The aim is to find, among 10 crystals that contain boron, one whose Debye temperature comes to 538.36 K, within 20.00 K. I ran PET-OMAD-S in UPET 0.3.1 for one candidate at a time.

For all candidates the mean atomic mass was known beforehand, as listed here.

| candidate | structure | mean atomic mass (u) |
|---|---|---|
| ZrAl2B6 | R-3m | 23 |
| AlBPN | P3m1 | 21 |
| In2BSb2P | I-4m2 | 86 |
| AlIn4BAs6 | P3m1 | 79 |
| Ta6Si2B | P-62m | 128 |
| Al2B3P4N | Cm | 22 |
| Al6GaBP8 | P-42m | 31 |
| B5Sb2P3 | R3m | 39 |
| GaBP2 | P-4m2 | 36 |
| Al2In3BN6 | P31m | 41 |

I chose candidates using a trend from earlier results for crystals that contain boron. Within this group, a higher mean atomic mass is mostly accompanied by a lower Debye temperature. The search began with In2BSb2P, which gave a Debye temperature of 248.21 K. The value lies below the target, so I went on to Al2In3BN6, whose mean atomic mass is lower (41 u). It gave 534.85 K. Since this result is within the tolerance, I stopped here. This is the crystal the search was for.